The maximum zone-centre phonon frequency without LO shift of TaMo (CsCl type) as a function of shear strain between [001] and [110]

In this example, runs with PBE in CP2K 2026.2 are made at different settings of shear strain between [001] and [110] until the maximum zone-centre phonon frequency without LO shift of TaMo (CsCl type) lies within 0.4 cm⁻¹ of 219.8 cm⁻¹. Runs can be carried out at 0, +1.8, +3.6 and +5.4 %, and at no other setting.

A first calculation at +1.8 % gives 222.1 cm⁻¹.
The result exceeds the target, but from one run alone the direction of change is unknown. A second run at +5.4 % gives 228.2 cm⁻¹.
A linear estimate gives about +0.4 %. The next run uses the nearest available setting, 0 %, and yields 219.9 cm⁻¹.
Since this value is within the tolerance, no further run is needed. In total, the search took three runs.